The uniaxial stress of FeCoNi (Imm2) should reach -1.6 GPa, within 0.2 GPa. The strain along [010] under uniaxial stress needed for this is found from PBEsol calculations in the unnamed code. Calculations are available only at the following settings: -1, -0.5, +0.5 and +1 %.

Starting at -0.5 %, the value comes out as -0.8 GPa.

It is known that more stretching needs more tensile stress. As the value is too high, the search moves to -1 % and obtains -1.5 GPa.

The value falls inside the tolerance around the target, -1.6 GPa, and the search ends.